# Biaxial strain in the (001) plane needed for a chosen density in HfWSbP (Imm2)

At which biaxial strain in the (001) plane does the density of HfWSbP (Imm2) reach 11.603 g/cm³, within 0.020 g/cm³? We answer this with PET-MAD-S 1.6 calculations in UPET 0.3.1. The available settings are -2.4, -1.2, 0, +1.2 and +2.4 %. No other settings can be run.

First run: 0 %, giving 11.379 g/cm³.

The value so far is too low. Since stretching a crystal usually lowers its density, the next setting is -1.2 %. It gives 11.509 g/cm³.

The linear estimate is about -2.1 %. We use -2.4 %, the nearest setting, and obtain 11.616 g/cm³.

This is within the tolerance, so the search ends.